# Matching a target minimum direct gap within crystals that contain silicon

Target: a minimum direct gap of 4.74 eV, within 0.20 eV. Candidates: 15 crystals that contain silicon. Each is calculated in turn with LDA in SIESTA 5.4.2.

Input data: the volume per atom of each candidate, from earlier calculations.

| candidate | structure | volume per atom (Å³) |
|---|---|---|
| SiGe2SnO8 | Cmm2 | 9.608 |
| Sc2Si2O7 | C2/m | 11.124 |
| SiSn | P6_3mc | 26.567 |
| Li2Be2SiS | P4mm | 13.029 |
| SnSiO4 | P321 | 19.192 |
| Si3Ge3N8 | Pm | 11.280 |
| SiSn | zinc blende | 26.601 |
| Hf2SiGeO8 | I-4 | 9.695 |
| Si7Ge | I-42m | 20.272 |
| ZrSiC2 | P3m1 | 13.014 |
| ZrSi3C4 | P3m1 | 11.621 |
| SiSn | wurtzite | 26.658 |
| SnSiO4 | Pmma | 22.227 |
| SiO2 | CdI2 type | 9.010 |
| Si3GeO8 | Cmmm | 8.087 |

Among crystals that contain silicon, a larger volume per atom mostly goes with a smaller minimum direct gap. Earlier results show this. The search uses it as a guide.

Run 1: SiSn (wurtzite). Result: 0.15 eV.

The result falls short. The search moves to a smaller volume per atom. The candidate is Sc2Si2O7, at 11.124 Å³. The result is 4.63 eV.

The condition is fulfilled by this crystal. No further candidates are examined.